Among 14 crystals that contain hydrogen, we calculate the density of one candidate at a time with PBE in VASP 6.6.1, looking for one within 0.30 g/cm³ of 2.79 g/cm³. Each candidate's mean atomic mass is known in advance, as the table shows:

```
candidate	structure	mean atomic mass (u)
Na2H5	I4/m	7
Li3H8	P-3m1	3
OsH2	Cmmm	64
ScH2	I4_122	16
MoH6	Amm2	15
MgSiH6O6	P2_1	11
TlH3	Cu3Au type	52
TiBH	P6/mmm	20
Ca3H2	Pm-3m	24
ZrH	rock salt	46
RbH2	P6_3/mmc	29
SbH2	fluorite	41
Zr3H	Cmcm	69
DyAgH2	Cmcm	68
```

Past results for crystals that contain hydrogen point the way, since a higher mean atomic mass in these crystals has mostly come with a higher density. The first candidate is TlH3, with a density of 8.26 g/cm³. The value lies above the target. A crystal with a lower mean atomic mass should help, so TiBH (20 u) is next, giving 4.22 g/cm³. The result is above the target, so we turn to a crystal with a lower mean atomic mass, namely MgSiH6O6 (11 u), which gives 2.58 g/cm³. This crystal fits the target of 2.79 g/cm³, and the search ends here.